Finding a crystal with a wanted minimum direct gap among crystals of three elements

Using revPBE in FLEUR MaX-R8.1, we calculate the minimum direct gap of 13 crystals of three elements one at a time until we find one at 2.271 eV, within 0.100 eV. Before these calculations, the structures had already been relaxed with PBE.

The candidates and their known mean atomic mass are listed in the table.

| candidate | mean atomic mass (u) |
|---|---|
| BaZrO3 (cubic perovskite) | 55.31 |
| MgTiO3 (P4mm) | 24.03 |
| AgBiS2 (R-3m) | 95.24 |
| GaInP2 (P-4m2) | 61.62 |
| PbTiO3 (P4mm) | 60.61 |
| KMgF3 (cubic perovskite) | 24.08 |
| YScO3 (P3m1) | 36.37 |
| Zr2HfO6 (P-3m1) | 50.77 |
| GeSnO4 (P2/c) | 42.56 |
| ScInO3 (R3c) | 41.55 |
| Ba3SrO4 (Pm-3m) | 70.45 |
| Sc2InN3 (Immm) | 41.13 |
| Rb2PdCl6 (Fm-3m) | 54.45 |

Within crystals of three elements, earlier results link a higher mean atomic mass to a smaller minimum direct gap in most cases. This relation shapes the choice of candidates. We started with PbTiO3, which gives 2.945 eV. The result is above the target, which points to a crystal with a higher mean atomic mass. Next is Ba3SrO4 (70.45 u), giving 2.314 eV. With this value inside the tolerance, the search is complete and this crystal is the answer.